Calculations with PBEsol in GPAW were used to find the biaxial strain in the (111) plane at which the mean nearest-neighbour distance of MnNiRhSn (F-43m) came to 2.595 Å, to within 0.004 Å. Runs were available for 0, +1, +2 and +3 %, and only for these.

The first run, at 0 %, gave 2.647 Å. The first run used a setting at one end of the range and gave a value that was too high. The search therefore moved to the only side left and tried +2 %, which gave 2.595 Å. This was within the tolerance, and the search ended after two runs.